# Finding the biaxial strain in the (010) plane that gives NaMnO2 (P2/c) a chosen band gap

At what biaxial strain in the (010) plane does the band gap of NaMnO2 (P2/c) come to 1.26 eV, within 0.01 eV? I answered this with PBEsol calculations in VASP 6.6.1. In practice, runs were possible at the following settings and no others: -2.4, -1.6, -0.8 and 0 %.

At -1.6 %, the first calculation gives 1.20 eV. As the value is too low and the right direction is not yet known, the next run was at 0 %. It gives 1.26 eV. As this falls within the tolerance, no further runs were needed.